Question: which of the 9 crystals of space group P6_3/mcm reaches a lattice parameter c of 6.2306 Å, within 0.0700 Å? It is answered by calculating one candidate at a time with PBEsol in the unnamed code. For all candidates, the mean atomic mass is given below:

| candidate | mean atomic mass (u) |
|---|---|
| Ta5Ge3 | 140.3 |
| Ta5C3 | 117.6 |
| Zr5Sn3 | 101.5 |
| Hf3Ti2Ga3 | 105.0 |
| La5Sn3 | 131.3 |
| Ta5Si3 | 123.6 |
| Mo5Ge3 | 87.2 |
| La5Pb3Cl | 150.2 |
| Lu5Sn3 | 153.9 |

Earlier results for crystals of space group P6_3/mcm show that those with a higher mean atomic mass mostly have a larger lattice parameter c. This guides the choice of the next candidate.

Starting with Ta5C3, the result is 5.0716 Å.

The result lies below the target, so Lu5Sn3, whose mean atomic mass is higher at 153.9 u, is tried. It gives 6.2745 Å.

Since this result meets the target within the tolerance, this crystal is the answer.